Task: search 13 crystals of space group Pm-3m for a transverse speed of sound of 3.85 km/s within 0.10 km/s, running PBEsol in VASP for one candidate at a time.

From earlier calculations, the candidates have the following values of mean nearest-neighbour distance.

```
candidate  mean nearest-neighbour distance (Å)
ScIn3N4                                  2.307
CsK3H4                                   2.919
Hf3SiN4                                  2.238
Li3AgBr4                                 2.767
Sc3InN                                   2.393
K4IF3                                    3.041
Cd3PbF8                                  2.371
Mg3PCl3                                  2.594
Rb4BrF3                                  3.054
Ti3AlN4                                  2.091
Li4H3Cl                                  2.238
Mg4Se3S                                  2.692
K3AgCl4                                  3.011
```

For crystals of space group Pm-3m, earlier results show that those with a larger mean nearest-neighbour distance mostly have a lower transverse speed of sound, so the choice follows mean nearest-neighbour distance.

The search begins with Mg4Se3S, giving 3.46 km/s. The result is below the target, so we move to a smaller mean nearest-neighbour distance and take Sc3InN, at 2.393 Å. Result: 4.19 km/s. A straight line through the last two results puts the target at a mean nearest-neighbour distance of about 2.532 Å. Of the crystals left, Mg3PCl3 comes nearest (2.594 Å), and it gives 3.88 km/s. The search ends here: this crystal is the one sought, after three runs.